We want a crystal with a transverse speed of sound of 1.696 km/s, within 0.030 km/s, from a list of 11 crystals that contain zinc. Method: PET-OMAD-S, program: UPET, one candidate per run. Each candidate's volume per atom is known from previous calculations and listed below.

```
candidate      structure  volume per atom (Å³)
Zn4Cd6TeSe3S6         P1                24.099
ScZnAlPd           F-43m                15.676
MgZnTe2              R3m                30.597
ZrZnCu2Se4           I-4                22.476
MgZnCdTe3         P6_3mc                31.828
Zn6CdHgS8           P3m1                20.566
ZnGeN2               R3m                11.496
SrZnAsF           P4/nmm                18.651
ZnWSe4                Cc                22.257
Zn2CdHgS4           P3m1                22.013
Zn5TeSe4            Imm2                23.427
```

Among crystals that contain zinc, a larger volume per atom mostly goes with a lower transverse speed of sound in earlier results. We use that to guide the choice.

We started with Zn6CdHgS8. Its transverse speed of sound comes out at 2.370 km/s. Too high, so we chose MgZnTe2, with a larger volume per atom of 30.597 Å³. It gives 1.822 km/s. Since the value exceeds the target, the next candidate is MgZnCdTe3, whose volume per atom is larger at 31.828 Å³. Its result is 1.696 km/s. That settles it: this is the crystal we were looking for.